# Finding the thickness of a film with (0001) faces that gives Co (hcp) a prescribed work function

The work function of Co (hcp) is to be brought to 5.064 eV, with a tolerance of 0.004 eV, by varying the thickness of a film with (0001) faces. All values are obtained from r2SCAN calculations in the unnamed code. The settings at which a calculation may be performed are restricted to 6, 9.9, 13.9 and 17.9 Å.

The first run, at 13.9 Å, gives 4.984 eV. The value falls short of the target, but one run does not show which way to go. A further run at 6 Å is made, and 5.064 eV is obtained. The result agrees with the target within the tolerance, so the search is stopped after two runs.